This exercise looks for a minimum direct gap of 0.921 eV, within 0.030 eV, among 9 crystals of space group P3m1. Candidates are run one after the other with PBEsol in Quantum ESPRESSO. Before the calculations, each structure was relaxed using r2SCAN.

The following table gives the known mean atomic mass for each candidate.

| candidate | mean atomic mass (u) |
|---|---|
| GaAlSb2 | 85 |
| SiC | 20 |
| TiSiC2 | 25 |
| Al5Ga3As8 | 59 |
| SiGe2 | 58 |
| GaAlAs2 | 62 |
| HfSiC2 | 58 |
| ZrSiC2 | 36 |
| Zn8TeSe3S4 | 63 |

Earlier results for crystals of space group P3m1 suggest a rule. Those with a higher mean atomic mass mostly show a smaller minimum direct gap, and this steers the choice. The first candidate is HfSiC2. Its minimum direct gap comes out as 0.763 eV. This is too low, so the next candidate has a lower mean atomic mass: ZrSiC2, with 36 u. It gives 0.759 eV. With ZrSiC2 the result got worse, contrary to the rule of thumb. This shows that the mean atomic mass is only a rough guide. We continue. We need a higher value and therefore a lower mean atomic mass. The next candidate, TiSiC2 (25 u), yields 0.909 eV. With this result the target of 0.921 eV is met, and the search among the crystals is complete.